The goal is to find the strain along [001] under uniaxial stress at which the density of CuAu (P4/mmm) comes to 15.30 g/cm³, give or take 0.01 g/cm³. The tool for this is PET-OMAD-S, run in UPET. The calculations could be run only at -3, -1.5, 0, +1.5 and +3 %.

At 0 %, the first calculation yields 15.25 g/cm³. The value stands too low at this point. Because stretching a crystal usually lowers its density, the right move is clear. The search goes to −1.5 %. There it finds 15.28 g/cm³. The last two runs define a straight line. It hits the target at roughly −2.5 %. At −3 %, the nearest setting, the value is 15.30 g/cm³. This meets the target closely enough, and the search ends.

The table below lists every run described above, in the order in which it was made.

| strain (%) | density (g/cm³) |
|---|---|
| 0 | 15.25 |
| −1.5 | 15.28 |
| −3 | 15.30 |